Volume per atom of Na2MgSe2 (P-4m2) as a function of share of Se replaced by S

At what share of Se replaced by S does the volume per atom of Na2MgSe2 (P-4m2) come to 25.297 Å³, to within 0.200 Å³? I looked for it with PBEsol, run in VASP 6.6.1. I can only run it at 0, 25, 50, 75 and 100 %.

At 100 %, the first result is 24.564 Å³. Since the first run already used a setting at the end of the range, there was nowhere to go but back. Its value had been too low. I moved to 50 %. That run gives 26.048 Å³. A linear estimate through the last two runs points to about 75 %. 75 % is the nearest setting available, and it gives 25.296 Å³. This one is within the tolerance. The search is finished.

Here are all the runs, in the order I made them.

```
share replaced (%)  volume per atom (Å³)
100                               24.564
50                                26.048
75                                25.296
```